Which of 15 crystals of space group C2/m that contain oxygen has a band gap of 4.5 eV, within 0.2 eV? We calculate the band gap for one candidate at a time. Each run uses PBE in SIESTA 5.4.2.

For each candidate, the formation energy is already known from previous calculations. The table collects them.

| candidate | formation energy (eV/atom) |
|---|---|
| HgSiO3 | -1.58 |
| YScSi2O7 | -3.18 |
| TiO | -2.57 |
| ZnSnO2 | -1.10 |
| Cs2CuAgO2 | -0.95 |
| Na2CO3 | -1.78 |
| LaTaPb2O6 | -2.34 |
| HfSnO4 | -2.49 |
| Mn3CrO8 | -1.81 |
| Ba2TaBiO6 | -2.61 |
| ZnGa4CdO8 | -1.59 |
| ZnCuO2 | -0.93 |
| Nb2O5 | -2.69 |
| Cu2P2O7 | -1.42 |
| MnSnAs2O8 | -1.21 |

For crystals of space group C2/m that contain oxygen, earlier results link two properties. A higher formation energy mostly comes with a smaller band gap. We pick candidates with this in mind.

ZnCuO2 is calculated first. Its band gap is 0.0 eV. This is too low. So we pick a crystal with a lower formation energy: YScSi2O7, with -3.18 eV/atom. It gives 4.4 eV. This crystal meets the tolerance. The search ends after two runs.